Setting the biaxial strain in the (100) plane for a given volume per atom of W3MoSi8 (Cmmm)

The volume per atom of W3MoSi8 (Cmmm) is to be brought to 13.305 Å³, within 0.020 Å³, by choice of the biaxial strain in the (100) plane. Runs at several settings are calculated with PET-MAD-S 1.6 in UPET. Runs may be carried out at -0.5, 0, +0.5 and +1 %, and at no other settings.

A starting run at −0.5 % yields 13.188 Å³.

It is known that stretching a crystal usually gives it more volume. With the current value too low, the search was therefore moved to +0.5 %, which gave 13.416 Å³.

A straight line through the last two runs reaches the target at about +0.01 %. The nearest available setting, 0 %, gives 13.313 Å³.

Since the tolerance is satisfied, the search stops at this point, after three runs.

For reference, all runs are collected below in the order in which they were made.

| strain (%) | volume per atom (Å³) |
|---|---|
| −0.5 | 13.188 |
| 0.5 | 13.416 |
| 0 | 13.313 |